Which of 12 phosphorus-doped crystals that contain selenium has a substitution energy of −0.250 eV, within 0.030 eV? To answer this, the candidates are calculated one at a time with rev-vdW-DF2 in VASP. The following table collects known values. It lists the distance to the site's neighbours of each candidate, as found in earlier calculations.

```
candidate    crystal structure                                                             defect  mean distance to neighbours (Å)
W2SeS3                    P3m1                                          P-doped, cell of 24 atoms                             2.41
ZrHf2Te2Se4               P3m1                                          P-doped, cell of 36 atoms                             2.56
PdPtSe4                 P2_1/c                                          P-doped, cell of 24 atoms                             2.37
GeSnSe4                   P2/m                                          P-doped, cell of 24 atoms                             2.54
WMoTe2Se2                P-6m2                                          P-doped, cell of 24 atoms                             2.44
WTeSe                    P-6m2                                          P-doped, cell of 24 atoms                             2.44
NbWTeSe3                  P3m1  P-doped, −1% biaxial strain in the (0001) plane, cell of 24 atoms                             2.40
TaMoSe2S2                P-6m2                                          P-doped, cell of 24 atoms                             2.47
WMoTe2SeS                 P3m1                                          P-doped, cell of 24 atoms                             2.41
TaWSeS3                   P3m1                                          P-doped, cell of 36 atoms                             2.43
VWSe2S2                   P3m1                                          P-doped, cell of 24 atoms                             2.42
W2Se3S                    P3m1                                          P-doped, cell of 24 atoms                             2.44
```

The choice is guided by earlier results. For phosphorus-doped crystals that contain selenium, those with a larger distance to the site's neighbours mostly show a higher substitution energy.

First, P-doped WMoTe2Se2 is calculated. The result is 0.981 eV. This is too high. So the next candidate should have a smaller distance to the site's neighbours. It is P-doped PdPtSe4, with a distance to the site's neighbours of 2.37 Å. It gives −0.237 eV. This crystal is the one sought. The search took two runs.